Which of 13 crystals of space group R3m has a minimum direct gap of 1.45 eV within 0.10 eV? To answer this, the minimum direct gap was calculated candidate by candidate using rSCAN in GPAW. Structural relaxation was carried out beforehand with PBEsol.

Known values of the mean atomic mass for the candidates are as follows.

```
candidate  mean atomic mass (u)
CsGeBr3                      89
ScAlN2                       25
ZrTiPb2O6                    65
In2AsP                       84
Ge4TeSe3                     82
VInC2                        47
Ga2AsP                       61
Al2AsP                       40
MgGeN2                       31
Sn4SeS7                      65
CsGeI3                      117
CsGeCl3                      62
Sb3AsS3                      77
```

Within crystals of space group R3m, earlier results link a higher mean atomic mass to a smaller minimum direct gap in most cases. The candidates were chosen on this basis.

For CsGeCl3, the first candidate, the calculated minimum direct gap is 1.31 eV.

This is below the target, so a crystal with a lower mean atomic mass was chosen next: Ga2AsP, whose mean atomic mass is 61 u. It gives 1.48 eV.

This crystal meets the criterion, and the search stops here.